We determine the shear strain between [1-100] and [11-20] at which ZnHgS2 (P3m1) has a band gap of 1.15 eV. The tolerance is 0.01 eV. Calculations use HSE06@PBE as implemented in GPAW. All structures had been relaxed with PBEsol before these calculations. Calculations are available only at 0, +2.25, +4.5 and +6.75 %.

The initial setting is +4.5 %. It yields 1.19 eV. The result lies above the target. A second run at +6.75 % is needed to find the direction. It yields 1.15 eV. The target is met at +6.75 %, with 1.15 eV. The search used two runs in total.